Selection of a crystal with a prescribed maximum zone-centre phonon frequency without LO shift from crystals of space group R3m

Calculations with SevenNet-l3i5 in SevenNet are used to find, among 12 crystals of space group R3m, one whose maximum zone-centre phonon frequency without LO shift equals 302.7 cm⁻¹ within 10.0 cm⁻¹. One candidate is calculated at a time.

For reference, the volumes per atom of the candidates, taken from earlier calculations, are as follows.

| candidate | volume per atom (Å³) |
|---|---|
| CoCu2Pt | 12.7 |
| ZrTaSiC | 15.1 |
| Cs2SnI3Cl3 | 42.6 |
| ZnCdSe2 | 26.7 |
| Sn4TeS7 | 25.7 |
| AlInAsP | 24.7 |
| In5SbAs3P | 30.4 |
| HfVCN | 10.5 |
| VWN | 11.4 |
| HfMoSiC | 14.4 |
| Li3NbTe3S | 32.7 |
| TiMoC | 12.7 |

The choice of candidate is guided by earlier results for crystals of space group R3m: where the volume per atom is larger, the maximum zone-centre phonon frequency without LO shift is mostly lower.

1. The search starts with VWN, which gives 468.1 cm⁻¹.
2. To bring the result down, a crystal with a larger volume per atom is chosen, namely AlInAsP at 24.7 Å³, and it yields 357.8 cm⁻¹.
3. The straight line through the two most recent results reaches the target at a volume per atom of about 31.3 Å³. In5SbAs3P, whose volume per atom of 30.4 Å³ is nearest, yields 301.7 cm⁻¹.

With this result the target of 302.7 cm⁻¹ is met within the tolerance, and this crystal is therefore the answer.